The task is to find the biaxial strain in the (001) plane at which Ni2Si (Pnma) has a strain normal to the plane of 1.4 %. A deviation of 0.2 % is allowed. Each run uses PET-MAD-S 1.6 in UPET. The runs are limited to -3, -1.5, +1.5 and +3 %.

The first setting tried is +3 %. It yields -2.3 %. The result so far is too low. We know that a crystal that is stretched in a plane usually gets thinner across it. So the next run uses -1.5 %. It gives 1.3 %. The result agrees with 1.4 % within the tolerance. The search ends after two runs.